For SiC (zinc blende), the uniaxial stress is to be brought to −10.20 GPa, within 0.90 GPa, by varying the strain along [110] under uniaxial stress. Calculations with PBEsol in GPAW 26.7.0 supply the values. Calculations are available only at -2, -1, +1 and +2 %.

Run one is made at +2 % and gives 8.62 GPa.
The current result is too high, and more stretching needs more tensile stress. This points to −1 % as the next setting. The run there gives −4.66 GPa.
A linear estimate from the last two results puts the target near −2.3 %. The closest setting available, −2 %, gives −9.58 GPa.
The search ends here, after three runs. The result is within the tolerance.